Searching among crystals that contain zinc for a chosen Debye temperature

Here we search 8 crystals that contain zinc for a Debye temperature of 325.4 K, allowing 20.0 K. The calculations use HISS in the unnamed plane-wave code and treat one candidate at a time.

The table below summarizes the mean nearest-neighbour distance of each candidate, taken from earlier calculations.

```
candidate      structure  mean nearest-neighbour distance (Å)
Zn2SiSnO6             R3                                 1.85
ZnS             wurtzite                                 2.33
NaZn2AlTe4         I-42m                                 2.67
MgZnS2              P3m1                                 2.36
HfZn2SiO6             R3                                 1.85
Zn3In3As2PTe3         Cm                                 2.50
Mg3ZnSi2           Pn-3m                                 2.70
TiZn2GeO6             R3                                 1.88
```

Earlier results for crystals that contain zinc show that those with a larger mean nearest-neighbour distance mostly have a lower Debye temperature. We use this to guide the choice of candidates. We begin with HfZn2SiO6, which gives 625.8 K. The result is above the target. We therefore choose a candidate with a larger mean nearest-neighbour distance, namely MgZnS2 at 2.36 Å, and obtain 361.6 K. A linear estimate gives a mean nearest-neighbour distance of about 2.43 Å. Among the remaining candidates, Zn3In3As2PTe3 comes closest at 2.50 Å. It gives 257.6 K. So the search ends without a match. Taking the results so far together with the rule that guided the search, the crystal we want should have a mean nearest-neighbour distance between 2.36 Å and 2.50 Å, yet none of the candidates we have not tried falls in that range. The closest we came was MgZnS2, at 361.6 K.